At which pressure does the density of AlB2As3 (P-3m1) reach 4.762 g/cm³, within 0.005 g/cm³? Calculations with PBE+D3(BJ) in VASP answer this. The runs are limited to 0, 0.5, 1 and 1.5 GPa.

At 0 GPa, the first run yields 4.689 g/cm³.

The value so far is too low. We know that pressure raises the density. This points to 1 GPa as the next setting. It gives 4.760 g/cm³. This is close enough to the target of 4.762 g/cm³. The search is complete.